## Finding a crystal of chosen Young's modulus among crystals that contain aluminium

The aim is to find, among 13 crystals that contain aluminium, one with a Young's modulus of 56.58 GPa, to within 6.00 GPa. The Young's modulus is calculated with SevenNet-0+D3(BJ) in SevenNet 0.13.0, one candidate at a time.

The table sets out the formation energy of every candidate, as known from earlier calculations.

| candidate | structure | formation energy (eV/atom) |
|---|---|---|
| Al6Sb3AsP2 | P31m | -0.2637 |
| AlGa2InO6 | R3 | -2.1352 |
| Na3AlSiSe | Ima2 | -0.4272 |
| AlInO3 | R3 | -2.3110 |
| Al5As4P | R3m | -0.4617 |
| YAl2GaN4 | P-42m | -1.1358 |
| CdAl2O4 | spinel | -2.5279 |
| ScAl6InN8 | R-3m | -1.2167 |
| Al2GaInSe6 | R3 | -0.5995 |
| Lu2AlGaO6 | Cm | -3.0212 |
| AlGa4P5 | R3m | -0.4410 |
| TaNbAl2O8 | Cm | -2.9011 |
| Al3GaB2P6 | Pm | -0.3164 |

Earlier results suggest that, within crystals that contain aluminium, the Young's modulus is mostly lower where the formation energy is higher. This informs the next choice.

A first calculation, for CdAl2O4, gives 149.06 GPa. As the value is above the target, ScAl6InN8 is chosen next for its higher formation energy of -1.2167 eV/atom. It yields 341.45 GPa. ScAl6InN8 runs against the expected trend and moves away from the target. Other factors besides the formation energy play a part. The search continues. As the value is above the target, Al6Sb3AsP2 is chosen next for its higher formation energy of -0.2637 eV/atom. It yields 60.41 GPa. The result is close enough to the target, and the search among crystals stops here.